Finding the strain along the line at right angles to a shortest lattice vector under uniaxial stress that gives Cu2WS4 (single layer) a target electron affinity

Here we search for the strain along the line at right angles to a shortest lattice vector under uniaxial stress that brings the electron affinity of Cu2WS4 (single layer) to 4.24 eV within 0.01 eV, using PW91+U in VASP. Only 0, +1, +2 and +4 % can be chosen as settings for a run.

The first run, at 0 %, gives 4.22 eV.

With the first run at one end of the range giving too low a value, the search can only continue toward the other end. The next step is +2 %, which yields 4.27 eV.

The linear estimate from the two latest results is about +0.8 %. The closest setting to that is +1 %, which gives 4.24 eV.

With this, we are within the tolerance of the target, and no further runs are needed.